Using PBEsol in SIESTA, the biaxial strain in the (001) plane was adjusted from run to run to bring the mean nearest-neighbour distance of TaNbO5 (Pm) to 1.9419 Å, within 0.0020 Å. The available settings are limited to -1.5, -0.75, 0, +0.75 and +1.5 %.

The search begins at 0 %, which yields 1.9253 Å. It is known that stretching a crystal usually moves its atoms apart. As the value at this point was too low, +0.75 % was chosen next and returned 1.9349 Å. The last two runs, joined by a straight line, point to about +1.30 %. Taking the nearest available setting, +1.5 %, gives 1.9422 Å. The value is accepted, being within the tolerance, and the search ends.